The question for HfSeS (P-3m1) is at which biaxial strain in the (0001) plane its mean nearest-neighbour distance reaches 2.5829 Å, within 0.0020 Å. We answer it with LDA calculations in GPAW. Keep in mind that the calculations can only be done at -1.5, 0, +1.5 and +3 %.

Our first run is at -1.5 %. It comes out at 2.5633 Å.
So far the result is too low. We know that stretching a crystal usually moves its atoms apart, so that points to +1.5 % as the next setting. It gives 2.5832 Å.
Close enough to the target of 2.5829 Å, so we are done after two runs.
Exactly 2.5829 Å would fall at about +1.45 %, going by interpolation between the runs.